Calculations with HSE06, run in Quantum ESPRESSO 7.5, are used to find the pressure that brings the minimum direct gap of NaBr (rock salt) to 5.478 eV, allowing 0.010 eV either way. The crystal structures had already been relaxed with PBEsol before these calculations were made. The choice is limited, as the calculations can be carried out only at 0, 0.5, 1, 1.5 and 2 GPa.

The opening run is made at 1.5 GPa and returns 5.504 eV.

That is too high, and a single run does not show which way to go, so a second is made at 0.5 GPa. It gives 5.373 eV.

The runs at 0.5 GPa and 1.5 GPa fall either side of the target, so 1 GPa, lying between them, comes next. The result is 5.441 eV.

No available setting hits the target. The neighbouring settings 1 GPa and 1.5 GPa bracket 5.478 eV, yet both miss it by more than the tolerance allows. The nearest result comes from 1.5 GPa, with 5.504 eV. Interpolating linearly between them puts the target at roughly 1.29 GPa.